The aim is to find, among 11 crystals of space group P6_3/mmc, a crystal whose maximum lasting d-shell moment is within 0.10 μB of 1.65 μB. Each candidate is calculated in turn with PBEsol+DMFT in w2dynamics 1.1.5 on the bands of Quantum ESPRESSO 7.5. The structures had been relaxed with PBEsol before these calculations. The DMFT results are for the paramagnetic state at 600 K.

The maximum instantaneous d-shell moment of each candidate, known from earlier calculations, is listed below.

| candidate | max. instantaneous moment of a d shell (μB) |
|---|---|
| BaNiS3 | 1.0 |
| MnRuGe | 3.3 |
| CoPd3 | 2.0 |
| MnCrGe | 2.2 |
| Co2Si | 1.4 |
| PdCN2 | 1.1 |
| HfNbN2 | 1.6 |
| VCuO2 | 1.8 |
| MnNiGe | 3.1 |
| CrCoGe | 2.8 |
| CrNiGe | 2.9 |

Previous results for crystals of space group P6_3/mmc link a larger maximum instantaneous d-shell moment mostly to a larger maximum lasting d-shell moment, and the choice is based on this.

We start with Co2Si, whose maximum lasting d-shell moment comes out as 0.26 μB. Being too low, the result calls for a larger maximum instantaneous d-shell moment. MnCrGe, with 2.2 μB, gives 1.07 μB. The straight line through the last two results reaches the target near a maximum instantaneous d-shell moment of 2.8 μB. The nearest candidate left is CrCoGe (2.8 μB), with 2.20 μB. The search ended with no match. The guiding rule and the results so far place the maximum instantaneous d-shell moment of the wanted crystal between 2.2 μB and 2.8 μB. No untried candidate lies in this interval. Closest result: CrCoGe, with 2.20 μB.